### Choice of the strain along [110] under uniaxial stress for a prescribed density of ReTeS (F-43m)

The target is a density of 9.18 g/cm³ ± 0.01 g/cm³ for ReTeS (F-43m). The strain along [110] under uniaxial stress is varied and each setting is evaluated with PBEsol in the unnamed code. Calculations are available only at the following settings: -3, -1.5, 0, +1.5 and +3 %.

The search starts at +3 %, giving 8.99 g/cm³.

The result so far is too low. Given that stretching a crystal usually lowers its density, +1.5 % is chosen next and yields 9.05 g/cm³.

A straight line through the last two runs reaches the target at about -1.7 %. The nearest available setting, -1.5 %, gives 9.18 g/cm³.

The target of 9.18 g/cm³ is thus reached within tolerance after three runs.